We look for the biaxial strain in the (0001) plane that gives Bi2S3 (R-3m) a volume per atom of 26.20 Å³, within 0.04 Å³. Each run is an r2SCAN+D3(BJ) calculation in VASP. Pick the setting from this list: -1.5, -0.75, 0, +0.75 and +1.5 %. Other values cannot be run.

First we calculate at 0 %. This gives 26.08 Å³.

So far the result is too low. We use a known fact here: stretching a crystal usually gives it more volume. This points to +0.75 %, which gives 26.26 Å³.

The target 26.20 Å³ lies between the results for 0 % and +0.75 %. These two settings are neighbours. Neither result is within the tolerance. The closest is +0.75 %, with 26.26 Å³. A straight line between the two results reaches the target at about +0.50 %.